In this example we had 9 crystals of the NiAs type and wanted to find one with an elastic constant C33 of 179.8 GPa, within 20.0 GPa. We calculated the elastic constant C33 with LDA in SIESTA, one candidate at a time.

The following table shows the mean nearest-neighbour distance for each candidate, taken from earlier calculations.

```
candidate  mean nearest-neighbour distance (Å)
PdTe                                     2.778
TaN                                      2.182
NbN                                      2.188
NbS                                      2.491
PdS                                      2.487
AuSn                                     2.805
WN                                       2.168
CdSe                                     2.815
HfN                                      2.235
```

Our choice was guided by earlier results for crystals of the NiAs type. In those, a larger mean nearest-neighbour distance had mostly come with a lower elastic constant C33. The search started with PdS. The calculation gave 243.6 GPa. The last value was too high, so we looked for a larger mean nearest-neighbour distance. With 2.491 Å, NbS fit, and it gave 384.8 GPa. Against the rule of thumb, NbS took us further from the target. This showed that the mean nearest-neighbour distance alone did not decide the result, and the search went on. Since the value was too high, the next candidate needed a larger mean nearest-neighbour distance. We took AuSn (2.805 Å), which gave 185.0 GPa. That was close enough, and we had found the crystal we were after.